Which of 12 crystals that contain oxygen has a band gap of 3.397 eV, within 0.200 eV? I calculated the band gap with PBE+D3(BJ) in GPAW, one candidate at a time. The structures used here were relaxed beforehand with PBEsol. The mean atomic mass of each candidate is already known and is listed below.

| candidate | mean atomic mass (u) |
|---|---|
| Si3GeO8 (Fmm2) | 23.7 |
| MgZnAl3GaO8 (R3m) | 26.3 |
| Ga2O3 (R-3c) | 37.5 |
| Al2GeSnO6 (R3) | 34.1 |
| NaZnO4 (P2/m) | 25.4 |
| Na2ZnSnO4 (C2/m) | 36.8 |
| Na2ZnSnO4 (P1) | 36.8 |
| Al2O3 (R-3) | 20.4 |
| AlPO4 (P3_221) | 20.3 |
| Si3SnO8 (R3m) | 27.6 |
| Al3GaO6 (Pm) | 24.7 |
| SiGeO4 (I4_1md) | 27.5 |

For crystals that contain oxygen, earlier results indicate that a higher mean atomic mass mostly goes with a smaller value of band gap, and I chose the candidates with this in mind. For the first candidate, Si3GeO8, the band gap is 4.765 eV. Since the result is too high, the next candidate has a higher mean atomic mass. I chose Si3SnO8 (27.6 u), which gives 3.233 eV. This crystal is the one I was looking for.